For Si3GeO8 (C2/m), the strain along [001] under uniaxial stress is adjusted until the minimum direct gap comes to 4.163 eV, within 0.004 eV. The minimum direct gap is calculated with LDA in VASP 6.6.1. Runs are available only at -1, 0, +1 and +2 %.

Run one is at 0 % and gives 4.123 eV. This is too low. One run does not show which way to go, so a second run is made at +1 %. It gives 4.096 eV. A straight line through the last two results meets the target near -1.5 %. The run at -1 % gives 4.162 eV. The target is met at -1 %, with 4.162 eV.